# Which biaxial strain in the (0001) plane gives LaLuSO2 (P3m1) the mean nearest-neighbour distance we want

We want the biaxial strain in the (0001) plane at which LaLuSO2 (P3m1) has a mean nearest-neighbour distance of 2.2350 Å, give or take 0.0008 Å. I used PBE in Quantum ESPRESSO to find it. I can only run it at -1.5, -0.75, 0, +0.75 and +1.5 %.

At 0 %, the first result is 2.2256 Å. Right now the value is too low. Since stretching a crystal usually moves its atoms apart, I moved to +0.75 %. The value there is 2.2299 Å. The linear estimate from the last two runs is about +1.64 %. I used +1.5 %, the closest setting, and got 2.2345 Å. That is within the tolerance, so the search stops here.